Goal: a density of states near the Fermi level of 0.177 states/eV per atom (tolerance 0.008 states/eV per atom) among 11 crystals that contain aluminium. Method: PBE+D4 in CP2K 2026.2, one candidate per run. The mean nearest-neighbour distance of each candidate is known from earlier calculations and is listed below.

| candidate | structure | mean nearest-neighbour distance (Å) |
|---|---|---|
| Al3AsN2 | Imm2 | 1.987 |
| MgAl3 | Cmmm | 2.894 |
| Al2Ga2AsN3 | P3m1 | 1.999 |
| AlIn2AsN2 | P3m1 | 2.135 |
| AlBP2 | P-3m1 | 2.087 |
| AlInSbN | P3m1 | 2.160 |
| NaAlCuS3 | Imm2 | 2.333 |
| AlBAs2 | P-3m1 | 2.171 |
| AlIn2Sb2N | P3m1 | 2.387 |
| Al4Ag | I4/mmm | 2.811 |
| Al2B2AsN3 | R3m | 1.747 |

I guide the choice by a trend seen in earlier results for crystals that contain aluminium: those with a larger mean nearest-neighbour distance mostly have a higher density of states near the Fermi level.

I started with Al2B2AsN3 and obtained 0.099 states/eV per atom.

Since the value falls short of the target, I took AlBP2, whose mean nearest-neighbour distance is larger at 2.087 Å. The result was 0.315 states/eV per atom.

From a straight line through the last two results, the target lies at a mean nearest-neighbour distance of about 1.870 Å. The run for Al3AsN2, the nearest remaining candidate at 1.987 Å, gave 0.141 states/eV per atom.

The two latest results, joined by a straight line, point to a mean nearest-neighbour distance of roughly 2.008 Å. I chose Al2Ga2AsN3, whose mean nearest-neighbour distance of 1.999 Å is closest, and got 0.175 states/eV per atom.

That matches the target of 0.177 states/eV per atom within the tolerance, so this is the crystal I was after.